At which biaxial strain in the (0001) plane does the band gap of BN (P6_3/mmc) come to 3.340 eV, within 0.005 eV? Calculations with non-SCC DFTB+LJ in DFTB+ 25.1 answer this. Structures: relaxed in advance with r2SCAN+rVV10, not with the method used for these values. Only the settings -1.5, 0, +1.5 and +3 % can be run.

The first run, at 0 %, gives 3.400 eV.

With the value too high and no direction yet known, the next setting is +3 %. Result: 3.342 eV.

This is within tolerance of the target, and the search ends.